Electron affinity across films that contain aluminium: a targeted search

Aim: to find which of 8 films that contain aluminium has an electron affinity of 4.246 eV, within 0.010 eV. The electron affinity is calculated with PBEsol in GPAW 26.7.0, one candidate at a time. Values of band gap from earlier calculations are given for all candidates in the table below.

| candidate | crystal structure | film | band gap (eV) |
|---|---|---|---|
| AlP(110) | zinc blende | 5.8 Å | 0.3 |
| AlSb(110) | zinc blende | 13.1 Å | 0.6 |
| AlIn2P2N(11-20) | P3m1 | 3.8 Å | 1.8 |
| AlGa2Sb2As(010) | Imm2 | 8.5 Å | 0.6 |
| GaAlAs2(110) | Pmn2_1 | 10.8 Å | 1.0 |
| Al2BAs2P(010) | – | 11 Å, P at the surface | 0.6 |
| AlTlAsP(11-20) | P3m1 | 10.3 Å | 0.6 |
| AlGa4InAs6(010) | Cm | 18.2 Å | 0.8 |

For films that contain aluminium, previous results show that the electron affinity is mostly smaller where the band gap is larger. The next candidate is chosen with this in mind.

The first candidate is AlTlAsP(11-20), and its electron affinity comes out at 4.354 eV. This is too high, so a crystal with a larger band gap is taken next: AlGa4InAs6(010), with 0.8 eV. It gives 4.251 eV. The search stops at AlGa4InAs6(010), whose result of 4.251 eV meets the target. Total: two runs.